Search over biaxial strain in the (100) plane for a chosen minimum direct gap of Si3GeO8 (C2/m)

We want the biaxial strain in the (100) plane at which Si3GeO8 (C2/m) has a minimum direct gap of 5.749 eV, to within 0.030 eV. To find it we run HSE06@PBE in GPAW at several settings. The atomic positions and cell shapes used here were obtained earlier with PBEsol. Runs are possible only at -1.5, -0.75, 0, +0.75 and +1.5 %.

Our first setting is 0 %. It gives 5.919 eV. Above target. To learn which way the value moves, we run at +0.75 % as well and obtain 5.763 eV. Target reached: +0.75 % gives 5.763 eV, close enough to 5.749 eV.